Here we search among 14 crystals of two elements for one with a shear modulus of 91.7 GPa, within 5.0 GPa. Each candidate is calculated in turn with PET-MAD-S 1.6 in UPET. For each candidate, the mean nearest-neighbour distance is available from previous calculations and is listed below.

| candidate | mean nearest-neighbour distance (Å) |
|---|---|
| GaPt3 (Cu3Au type) | 2.76 |
| SiC (R-3m) | 1.75 |
| InRh (CsCl type) | 2.78 |
| V2Al5 (P4/mbm) | 2.64 |
| Ta4Cu3 (P6/mmm) | 2.57 |
| TaNb7 (I4/mmm) | 2.86 |
| NbMo5 (P4/mmm) | 2.74 |
| Ta4Al3 (P6/mmm) | 2.64 |
| InTe (rock salt) | 3.12 |
| KB6 (Pm-3m) | 1.88 |
| NbAl2 (P6/mmm) | 2.65 |
| TaC (rock salt) | 2.23 |
| Ge9C (R3m) | 2.31 |
| MgO (wurtzite) | 1.97 |

Among crystals of two elements, a larger mean nearest-neighbour distance has mostly gone together with a lower shear modulus in earlier results. This helps us decide which candidate to try.

1. Starting with InRh, we get 49.9 GPa.
2. The value is too low. Ge9C has a smaller mean nearest-neighbour distance, namely 2.31 Å, so it comes next, giving 45.4 GPa.
3. With Ge9C, the result went away from the target, contrary to the rule of thumb. Clearly the mean nearest-neighbour distance is not the whole story, but we continue. To bring the result up, we choose KB6, whose mean nearest-neighbour distance is smaller at 1.88 Å. The calculation gives 90.9 GPa.

Its value matches the target of 91.7 GPa within the tolerance, so this is the crystal the search was meant to find.